I want the biaxial strain in the (0001) plane that brings the volume per atom of WMoN2 (P3m1) to 9.76 Å³, within 0.03 Å³, and I find it through PET-OMat-S calculations in UPET. Calculations can be run at -4.5, -3, -1.5 and 0 %, but not at values in between or beyond these.

The run at 0 % comes first and gives 10.19 Å³. The value so far is too high. Since stretching a crystal usually gives it more volume, I moved to −1.5 %, which gave 9.97 Å³. From the last two runs, a linear estimate gives roughly −2.9 %. I use −3 %, as close as the settings allow, and get 9.76 Å³. The search is complete after three runs, as the result falls within the tolerance.